For Cd4SeS3 (P3m1), the share of Se replaced by Te giving a lattice parameter c of 13.9758 Å, within 0.0100 Å, is located through r2SCAN calculations in VASP 6.6.1. The available settings are limited to 0, 33.3, 66.7 and 100 %. No other values can be run.

The first run, at 0 %, gives 13.7220 Å. The opening run at the end of the available range fell short of the target. With one side excluded, 66.7 % is tried next. It gives 13.8916 Å. From a straight line through the last two points, the target lies near 100 %. At 100 %, the nearest setting, the result is 13.9787 Å. That meets the target within the tolerance. The search stops here after three runs.

The table gives every run from the preceding steps, ordered as they were performed.

| share replaced (%) | c (Å) |
|---|---|
| 0 | 13.7220 |
| 66.7 | 13.8916 |
| 100 | 13.9787 |